PBEsol calculations in VASP are used to find the biaxial strain in its plane at which WMoTe4 (single layer) has a mean nearest-neighbour distance of 2.7313 Å, to within 0.0010 Å. Calculations can be done at 0, +1.2, +2.4 and +4.8 % only.

Run 1 at 0 % yields 2.7258 Å.

The value so far is too low. Since stretching a crystal usually moves its atoms apart, the next setting is +1.2 %, which gives 2.7313 Å. This meets the target within the tolerance, and no further runs are needed.